### Search over pressure for a set lattice parameter c of Cd2SeS (P4/mmm)

Target: a lattice parameter c of 5.36 Å for Cd2SeS (P4/mmm), within 0.01 Å. To get there, the pressure is changed and each run is calculated in VASP 6.6.1 with LDA. The available settings are 0, 2, 4, 6 and 8 GPa, and no others can be run.

At 8 GPa the result is 5.34 Å. Current value too low. As pressure usually shortens the lattice parameters, 4 GPa is the setting to try now. It gives 5.40 Å. Straight-line estimate: 6.7 GPa. The run at 6 GPa, nearest to it, yields 5.37 Å. Target reached, and the search ends after three runs.